The aim is to find the strain along [0001] under uniaxial stress at which Zn4CdS5 (R3m) has a minimum direct gap of 1.481 eV, within 0.010 eV. The minimum direct gap is calculated with LDA in SIESTA 5.4.2. Before these calculations, all structures had been relaxed with PBEsol. Only the settings -1, 0, +1 and +2 % are accessible to the calculations.

Run 1 is made at +1 %. Result: 1.557 eV. Above target. To find the direction, the next run is made at 0 %, which gives 1.625 eV. A straight line through the two latest results gives about +2.1 %. The nearest setting that can be used is +2 %. It gives 1.483 eV. This meets the target of 1.481 eV within the tolerance, and the search is complete after three runs.